**Selection of a crystal by Young's modulus among crystals that contain aluminium**

Target: a Young's modulus of 152.09 GPa, within 7.00 GPa. Candidates: 17 crystals that contain aluminium. Method: SevenNet-l3i5 in SevenNet 0.13.0, one candidate per run. Values of formation energy for each candidate, from earlier calculations, are listed below.

| candidate | structure | formation energy (eV/atom) |
|---|---|---|
| Hf3Nb3Al2C4 | P3m1 | -0.7056 |
| AlGa3In2P6 | P3m1 | -0.3662 |
| MgScZnAl3O8 | R3m | -2.8431 |
| Al2CoNi | Cm | -0.6031 |
| LuScAl2O6 | P-3m1 | -3.2890 |
| Al2CuAgO4 | P-6m2 | -2.0167 |
| Al2TeC | R3m | -0.0634 |
| ScAlGaN3 | Imm2 | -1.0263 |
| SrHfAl2O6 | P4/mmm | -2.9076 |
| V12AlSn3 | Fm-3 | -0.0932 |
| Zr3Al3PdIr2 | P-62m | -0.9005 |
| AlGaCu2O4 | C2/m | -1.7012 |
| Al4Co15 | P4/mmm | -0.1208 |
| TaMnAlIr | F-43m | -0.6453 |
| LaAlPbO4 | I4mm | -2.5615 |
| Hf2AlB2 | Cmmm | -0.7651 |
| Al7Co4Rh | Pmmm | -0.4269 |

In earlier results for crystals that contain aluminium, formation energy and Young's modulus mostly change in opposite directions. Candidates are chosen accordingly.

The search starts with TaMnAlIr, which gives 59.61 GPa.

Below target. Next is Al2CuAgO4, with a lower formation energy (-2.0167 eV/atom). Result: 150.13 GPa.

This meets the target of 152.09 GPa, so the search ends with this crystal after two runs.